A target Debye temperature among crystals of space group Pmmm

Task: find, among 12 crystals of space group Pmmm, a crystal whose Debye temperature is 386.10 K (tolerance 20.00 K). Method: PBEsol, program: VASP 6.6.1, one candidate per run. From earlier calculations, the mean nearest-neighbour distance of every candidate is known. The values are:

```
candidate   mean nearest-neighbour distance (Å)
NiCuPd4Sn2                               2.6847
ZrHfTi2N4                                2.1819
Sc2AlGaN4                                2.1477
NbCoRuMo                                 2.6668
KMgHBr2                                  2.5257
Sc3InN4                                  2.2382
YSc3In2N6                                2.2838
Sc3GaN4                                  2.1901
Nb3Al5                                   2.7468
Sc3AlN4                                  2.1574
YScB4                                    2.0728
PdIr                                     2.6852
```

Earlier results for crystals of space group Pmmm show that those with a larger mean nearest-neighbour distance mostly have a lower Debye temperature. This guides the choice of the next candidate. The first candidate is Sc3InN4. Its Debye temperature comes out at 727.98 K. To lower the result, NbCoRuMo is taken next, with a larger mean nearest-neighbour distance of 2.6668 Å. It gives 393.30 K. This crystal meets the target 386.10 K within the tolerance, so it is the one sought. The search ends after two runs.